Which pressure gives CsCl (CsCl type) a Grüneisen parameter of 1.78, within 0.03? Runs with PBEsol in VASP 6.6.1 settle this. The available settings are 0, 1.5, 3, 4.5 and 6 GPa. Runs cannot be performed anywhere else.

We start at 0 GPa and obtain 2.29. The first run, at the outermost setting, gave a value that is too high. With that, the search can only move in one direction. Next comes 1.5 GPa, with a result of 2.00.

A linear estimate from the last two runs puts the target near 2.6 GPa. We take the closest setting, 3 GPa, and obtain 1.86. Linearly, the target would lie at about 3.9 GPa. The closest setting available is 4.5 GPa. It gives 1.79. That lies within the tolerance, and the search is complete after four runs.